Which biaxial strain in the (0001) plane gives SnSeS (P3m1) a minimum direct gap of 0.766 eV, within 0.020 eV? Calculations with LDA (VWN) in FLEUR MaX-R8.1 settle this. A relaxation with PBE+D3(BJ) provides the crystal structures for these calculations. Only -1, -0.5, 0, +0.5 and +1 % are available as settings for the runs.

The first run, at +0.5 %, gives 0.888 eV. This is too high, and one run does not show which way to go, so we try 0 % next. It gives 1.007 eV. A straight line through the last two runs reaches the target at about +1.01 %. The nearest available setting is +1 %, which gives 0.769 eV. This lies within the tolerance, so the search stops here after three runs.

All runs from this page appear in the following table in the order in which they were made.

```
strain (%)  minimum direct gap (eV)
0.5                           0.888
0                             1.007
1                             0.769
```